# Tuning MgSiO3 (R3c) to a set minimum direct gap through the strain along [1-100] under uniaxial stress

For MgSiO3 (R3c), the strain along [1-100] under uniaxial stress is changed until the minimum direct gap comes to 5.339 eV, within 0.006 eV. Method: PBE+D3(BJ). Program: CP2K 2026.2. Runs are available only at -2.4, -1.6, -0.8 and 0 %.

Starting at 0 % gives 5.216 eV. The first run used the setting at the end of the range, and its value was too low. Only settings on one side remain. The next run uses -1.6 % and gives 5.305 eV. The last two runs, joined by a straight line, point to about -2.21 %. The closest available setting is -2.4 %, which gives 5.336 eV. This meets the target of 5.339 eV. No further runs.